The task was to find a crystal with a bulk modulus of 150 GPa, within 5 GPa, among 13 crystals of space group I-42d. Calculations used PET-OMAD-S in UPET 0.3.1, one crystal after another.

The volume per atom of every candidate was already known from earlier calculations. Here they are.

```json
[
  {"candidate": "LiAlTe2", "volume per atom (Å³)": 29.432},
  {"candidate": "ZnBi2S4", "volume per atom (Å³)": 25.354},
  {"candidate": "GaCuS2", "volume per atom (Å³)": 18.268},
  {"candidate": "CuSbN2", "volume per atom (Å³)": 13.137},
  {"candidate": "MgGeN2", "volume per atom (Å³)": 11.783},
  {"candidate": "SiSe2", "volume per atom (Å³)": 25.373},
  {"candidate": "CuGeP2", "volume per atom (Å³)": 18.331},
  {"candidate": "Mg2TeSe", "volume per atom (Å³)": 29.549},
  {"candidate": "CuPN2", "volume per atom (Å³)": 9.449},
  {"candidate": "CuBS2", "volume per atom (Å³)": 13.753},
  {"candidate": "SiS2", "volume per atom (Å³)": 21.757},
  {"candidate": "GaCuSe2", "volume per atom (Å³)": 21.484},
  {"candidate": "CuAsN2", "volume per atom (Å³)": 11.172}
]
```

For crystals of space group I-42d, earlier data linked volume per atom and bulk modulus. A larger volume per atom mostly came with a lower bulk modulus. That guided which candidate we tried.

First came GaCuS2. Its bulk modulus was 83 GPa.

That was too low. So a crystal with a smaller volume per atom came next: CuAsN2, with 11.172 Å³. It gave 161 GPa.

Fitting a straight line to the last two results gave a volume per atom of about 12.173 Å³. The next run was on MgGeN2, with 11.783 Å³. The value was 151 GPa.

This crystal met the target of 150 GPa. The search ended.